I search for the biaxial strain in the (100) plane at which the volume per atom of TiSi (Pnma) comes to 15.15 Å³, accepting a deviation of 0.02 Å³. Each run is a MACE-MPA-0 calculation in MACE 0.3.16. The settings available to me are 0, +1, +2 and +3 %, and nothing in between.

The first run, at 0 %, gives 14.72 Å³. The result is too low. I know that stretching a crystal usually gives it more volume, so the next setting is +1 %. It gives 14.86 Å³. From the last two points, a straight line gives roughly +3.1 %. The closest setting I can use is +3 %, and it gives 15.16 Å³. I am now within the tolerance of the target and stop after three runs.